**Tuning the formation energy of ZrO2 (Pnma) by share of O replaced by S**

Task: find the share of O replaced by S at which the formation energy of ZrO2 (Pnma) reaches −2.429 eV/atom, within 0.080 eV/atom. Calculations with r2SCAN+D3(BJ)-ATM in the unnamed plane-wave code. Runs are available only at 0, 25, 62.5, 75 and 100 %.

Initial setting 100 %, result −1.767 eV/atom. Result of the first run is above the target. That run already sat at the limit of the range, so the search can only move one way. 75 % gives −2.204 eV/atom. Estimate by straight line: 62 %. Next run at 62.5 %: −2.392 eV/atom. This is within the tolerance around the target of −2.429 eV/atom, so the search ends here after three runs.